Calculations with the unnamed plane-wave code, using r2SCAN, are employed to determine the thickness of a film with (11-20) faces at which the minimum direct gap of LiGaTe2 (R3m) equals 0.73 eV to within 0.04 eV. The crystal structures had previously been relaxed with PBE. Calculations are, however, available only at 6.6, 11, 15.4 and 19.8 Å, so the answer must be drawn from these settings alone.

The first run, at 19.8 Å, gives 0.57 eV. At the extreme setting tried first, the value came out too low. This leaves only the settings on one side of it, and of these 11 Å is the next to be tried, yielding 0.98 eV. The target lies between the results at 11 Å and 19.8 Å, so the next run is at 15.4 Å, between the two. It gives 0.73 eV. As this is within the tolerance of the target, the search is complete, having required three runs in all.